Strain along [0001] under uniaxial stress and the basal-plane product of resistivity and mean free path of MoP (WC type)

We seek the strain along [0001] under uniaxial stress at which MoP (WC type) has a basal-plane product of resistivity and mean free path of 12.187 ×10⁻¹⁶ Ω m², within 0.010 ×10⁻¹⁶ Ω m². The answer comes from AM05 calculations in VASP 6.6.1. The calculations can be done at -0.8, 0, +0.8 and +1.6 % only.

At +1.6 %, the first run yields 12.485 ×10⁻¹⁶ Ω m².

The search started from an extreme setting. That run gave a value that was too high. All remaining settings therefore lie on one side. The next choice was 0 %, which gave 12.252 ×10⁻¹⁶ Ω m².

The last two runs suggest, on a straight line, about -0.45 %. So the next run is at -0.8 %, the nearest setting. It gives 12.194 ×10⁻¹⁶ Ω m².

The result lies within the tolerance. No further runs are needed.